### Screening crystals of space group Cm for a prescribed band gap

We search 13 crystals of space group Cm for a band gap of 0.983 eV, allowing a tolerance of 0.200 eV. Each candidate is treated individually with Quantum ESPRESSO 7.5 at the PBE level.

Earlier calculations provide the formation energy for every candidate, as summarised in the following table.

| candidate | formation energy (eV/atom) |
|---|---|
| Cd5Te2Se2S | -0.540 |
| NaLi3Ta2Nb2O12 | -2.500 |
| Si2GeSnC2 | 0.331 |
| Mg2CdHgTe4 | -0.591 |
| ZrHf2SnO8 | -2.965 |
| Mg3BeO4 | -2.549 |
| LuIn3O6 | -1.985 |
| Sn4Se5S3 | -0.340 |
| Cu2AuAsSeS3 | -0.070 |
| Zn2GaIn3O8 | -1.546 |
| Al6AsPN4 | -0.957 |
| Ga5InSb3As2P | -0.220 |
| MgBeO2 | -2.537 |

Within crystals of space group Cm, a higher formation energy has mostly been found together with a smaller band gap in previous results, and this observation informs which candidate is examined next. We begin with LuIn3O6, for which the band gap comes out as 1.485 eV. This result is too high, so a crystal with a higher formation energy is chosen next: Zn2GaIn3O8, with a formation energy of -1.546 eV/atom. It gives 0.828 eV. This identifies the crystal sought, and no further candidates need to be examined.